# Search over the strain along [010] under uniaxial stress for a target minimum direct gap of NaLaZn2Cd2P4 (Pm)

The aim of this part was to find the strain along [010] under uniaxial stress at which the minimum direct gap of NaLaZn2Cd2P4 (Pm) reached 0.66 eV, within 0.01 eV. To answer this, calculations were run with PBEsol in VASP. We were able to run the calculations at 0, +1, +2 and +3 % and at no other settings.

The search began at 0 %, with a result of 0.71 eV. The value from the first run was too high, and that run had been made at one end of the range of settings. This left only settings on one side, and of these +2 % was run next, giving 0.60 eV. A linear estimate from the last two runs put the target at about +0.9 %. The closest setting available was +1 %, and the run there gave 0.66 eV. This result was close enough to the target of 0.66 eV, and the search was stopped after three runs.